At which pressure does the change in volume per atom of Li2TaNbO6 (P4/m) equal -1.225 %, within 0.200 %? Calculations with PBEsol in VASP settle it. The search is limited to 2, 4, 6 and 8 GPa. Runs cannot be made at any other setting.

The first run is at 6 GPa. It gives -3.533 %. The result lies below the target. A second setting is needed to see the trend. At 4 GPa, the value is -2.442 %. A linear estimate from the last two runs points to about 1.8 GPa. The closest setting that can be used is 2 GPa. The result there is -1.265 %. The target is met. The search ends here, after three runs.